A band gap of 2.27 eV, within 0.10 eV, was sought among 11 crystals that contain strontium by calculating one candidate at a time with TASK in VASP 6.6.1. The geometries were taken from an earlier relaxation with PBEsol.

The following table gives the known mean atomic mass of every candidate.

| candidate | mean atomic mass (u) |
|---|---|
| SrTiO3 (R3c) | 37 |
| SrSnO3 (R-3c) | 51 |
| Sr3As2 (Fdd2) | 83 |
| Sr3As2 (P-3m1) | 83 |
| Sr3As2 (Immm) | 83 |
| SrTiO3 (Amm2) | 37 |
| BaSrTi2O6 (Pmm2) | 42 |
| SrO (rock salt) | 52 |
| SrHfO3 (R-3c) | 63 |
| SrZrO3 (R3c) | 45 |
| Sr3As2 (R-3c) | 83 |

Earlier results for crystals that contain strontium show that those with a higher mean atomic mass mostly have a smaller band gap. This relation was used to guide the choice of candidates.

1. The first candidate is SrSnO3, whose band gap was calculated as 3.33 eV.
2. This result is too high, so a candidate with a higher mean atomic mass was taken next: SrHfO3, with a mean atomic mass of 63 u. It gave 5.62 eV.
3. The calculation for SrHfO3 contradicted the rule of thumb by moving away from the target. Other factors besides the mean atomic mass are therefore involved, and the search was continued. A crystal with a higher mean atomic mass was needed after this high value, and Sr3As2 (Fdd2), at 83 u, was calculated, giving 2.33 eV.

The result matches the target of 2.27 eV, and the search among the crystals was ended.